## Finding the pressure that gives Li2S (antifluorite) a chosen mean nearest-neighbour distance

For Li2S (antifluorite), we look for the pressure at which the mean nearest-neighbour distance equals 2.39 Å within 0.01 Å. Each run uses PBE in VASP 6.6.1. Our calculations admit no settings other than 0, 5, 10, 15 and 20 GPa.

A first calculation at 0 GPa returns 2.47 Å. So far the value is too high. Given that pressure usually brings the atoms closer together, the search turns to 10 GPa, where the calculation yields 2.33 Å. From a linear estimate through the last two points, the target lies at about 5.7 GPa. At 5 GPa, the closest available setting, the calculation gives 2.39 Å. The result is close enough to the target of 2.39 Å, so no further run is needed.